# Search for the biaxial strain in the (001) plane that gives ZrHf2TiN4 (P2/m) a target volume per atom

At which biaxial strain in the (001) plane does ZrHf2TiN4 (P2/m) have a volume per atom of 10.98 Å³? A deviation of up to 0.01 Å³ is accepted. The search uses PBEsol calculations run in VASP. No runs can be made at settings other than -1.5, -1, -0.5 and 0 %.

A first run at 0 % gives 11.02 Å³.

The last result was too high. It follows from physics that stretching a crystal usually gives it more volume. The search accordingly proceeds to -0.5 %. The run gives 10.96 Å³.

The search ends without a match. The target, 10.98 Å³, falls between the results for -0.5 % and 0 %. These two settings are adjacent. Neither lies within the tolerance. The best result is 10.96 Å³, obtained with -0.5 %. Interpolating linearly gives about -0.33 %.